**Matching a wanted band gap within a set of crystals that contain fluorine**

Which of 14 crystals that contain fluorine has a band gap of 6.6 eV, within 0.2 eV? The band gap is calculated for one candidate at a time, with r2SCAN0 in VASP. The structures used here were relaxed with PBE before these calculations were made.

The following table lists the candidates with their mean atomic mass, known beforehand.

```
candidate       structure  mean atomic mass (u)
YSc2F9              P-3m1                 29.15
BaPdF4             I4/mcm                 53.29
Ba3Mg2ZnB3O9F3         R3                 36.16
Ba3MgZn2B3O9F3         R3                 38.12
Cd2SnF6              Cmmm                 50.84
BaZnBO3F              P-6                 40.07
BaMgBO3F              P-6                 34.21
PdPbF4             I4/mcm                 64.94
ScF3            ReO3 type                 25.49
Cd2SnF6              Cmcm                 50.84
FeF2             P4_2/mnm                 31.28
FeF2               rutile                 31.28
YF3             ReO3 type                 36.48
Cd2SnF6            I4/mmm                 50.84
```

For crystals that contain fluorine, earlier results link the mean atomic mass and the band gap. A higher mean atomic mass mostly means a smaller band gap. The choice of candidates follows this rule.

Cd2SnF6 (I4/mmm) is the first candidate. It gives 3.9 eV. The result is below the target. The next choice is Ba3MgZn2B3O9F3, with a lower mean atomic mass of 38.12 u. It gives 6.5 eV. This matches the target of 6.6 eV. The search stops with this crystal.